I looked for the pressure at which the band gap of BaClF (half-Heusler) hits 6.399 eV (tolerance 0.030 eV), using PBE in FLEUR MaX-R8.1. Geometries come from an earlier relaxation with LDA. Runs are only available at 0, 2, 4 and 8 GPa.

At 0 GPa the result is 6.186 eV. The value from the first run, at the edge of the available settings, is too low. That leaves one direction only, and 2 GPa gives 6.347 eV. Correct direction, too small a step. Next run at 4 GPa: 6.481 eV. No setting reaches 6.399 eV within the tolerance. 2 GPa and 4 GPa are neighbours and bracket it, but both miss. The closest is 2 GPa with 6.347 eV, and a straight line between the two results crosses 6.399 eV at about 2.8 GPa.